The task is to find, among 9 phosphorus-doped crystals, one whose substitution energy equals 6.396 eV within 0.300 eV. Calculations with r2SCAN+D3(BJ)-ATM in the unnamed plane-wave code are done one candidate at a time.

We begin with known results. Earlier calculations provide the change in volume per atom of each candidate, as listed below.

| candidate | crystal structure | defect | change in volume (%) |
|---|---|---|---|
| WSeS | P3m1 | P-doped, cell of 48 atoms | -0.431 |
| NbSiC2 | P6_3mc | P-doped, cell of 32 atoms | 2.313 |
| HgSe | R3m | P-doped, −1.2% biaxial strain in the (111) plane, cell of 32 atoms | -0.787 |
| BaRuO3 | P6_3/mmc | P-doped, cell of 30 atoms | 4.273 |
| W2SeS3 | P3m1 | P-doped, cell of 24 atoms | -0.896 |
| GeO2 | Pbcn | P-doped, cell of 24 atoms | 10.875 |
| Mg2ZnCdO4 | P4/mmm | P-doped, cell of 32 atoms | 4.690 |
| Cd3SeS2 | Cm | P-doped, cell of 36 atoms | -0.717 |
| Nb3S4 | P6_3/m | P-doped, cell of 28 atoms | 0.083 |

Earlier results for phosphorus-doped crystals show a pattern. Those with a larger change in volume per atom mostly have a higher substitution energy. This guides the choice of candidates.

1. First, P-doped WSeS is calculated. Its substitution energy is 1.744 eV.
2. The result lies below the target. We therefore turn to a crystal with a larger change in volume per atom: P-doped Mg2ZnCdO4, at 4.690 %. Its value is 7.187 eV.
3. The last two results define a straight line. It reaches the target at a change in volume per atom of about 3.946 %. Among those left, P-doped BaRuO3 is closest, at 4.273 %, and gives 4.494 eV.

This search closes without a result after three runs. Its guiding rule and the values found so far point to a change in volume per atom above 4.273 % and below 4.690 %. No candidate left untried lies in that window. The best approach was 7.187 eV, for P-doped Mg2ZnCdO4.